The question for BN (P-6m2) is at which share of B replaced by Ga its lattice parameter a reaches 2.51 Å, within 0.04 Å. We answer it with rev-vdW-DF2 calculations in VASP 6.6.1. The choice is restricted to the settings we can actually run, which are 0, 16.7, 50, 83.3 and 100 %.

The first run, at 100 %, gives 3.22 Å. Too high at the very first setting, which was already at the edge of the range. So the search can only continue on one side, and 83.3 % is the next stop. It returns 3.10 Å.

The straight line through the two most recent runs hits the target around 1 %. At 0 %, the nearest available setting, we get 2.51 Å. Close enough to the target of 2.51 Å, so we are done after three runs.